Aim: find the biaxial strain in the (001) plane at which CuRh2Sn (Heusler) has a mean nearest-neighbour distance of 2.722 Å, within 0.001 Å. The runs use MACE-MPA-0 in MACE. Runs can only be done at 0, +1.2, +2.4 and +3.6 %. Nothing in between is available.

A first calculation at 0 % comes out at 2.694 Å. +2.4 % was chosen next because stretching a crystal usually moves its atoms apart and the last value was too low. It comes out at 2.710 Å.

On a straight line through the last two results, the target would lie at about +4.2 %. The nearest setting to hand is +3.6 %. It gives 2.721 Å. That is near enough to 2.722 Å. Search finished after three runs.